r2SCAN+D3(BJ) calculations in GPAW 26.7.0 are used to find the pressure at which the volume per atom of Ga3InSe3S (P3m1) equals 23.798 Å³ to within 0.100 Å³. Runs are available at 0, 1.5, 3, 4.5 and 6 GPa and at no other settings.

The search opens with a run at 4.5 GPa, which gives 22.456 Å³. The value obtained so far is too low. Since pressure lowers the volume per atom, the next run uses 3 GPa, which gives 23.058 Å³. From the last two results, a linear estimate places the target at roughly 1.2 GPa. The run at 1.5 GPa, the nearest available setting, yields 23.814 Å³. That is within the tolerance, and the search stops here, after three runs in total.